**Adjusting strain along [0001] under uniaxial stress to reach a target density for TaCr3Si4 (R3)**

The aim here is to find the strain along [0001] under uniaxial stress for which TaCr3Si4 (R3) has a density of 6.96 g/cm³, to within 0.01 g/cm³. Calculations were carried out with SIESTA at the revPBE level. Runs are available at 0, +1, +2 and +3 % and at no other settings.

The initial setting of 0 % results in 7.00 g/cm³. Because stretching a crystal usually lowers its density, a result that is too high points towards +2 %. The calculation at that setting gives 6.94 g/cm³. From the last two runs, a linear estimate puts the target at approximately +1.3 %. At +1 %, the closest available setting, the value is 6.97 g/cm³. With the target of 6.96 g/cm³ now matched within the tolerance, the search ends after three runs.

For completeness, the calculations are collected in the following table in chronological order.

| strain (%) | density (g/cm³) |
|---|---|
| 0 | 7.00 |
| 2 | 6.94 |
| 1 | 6.97 |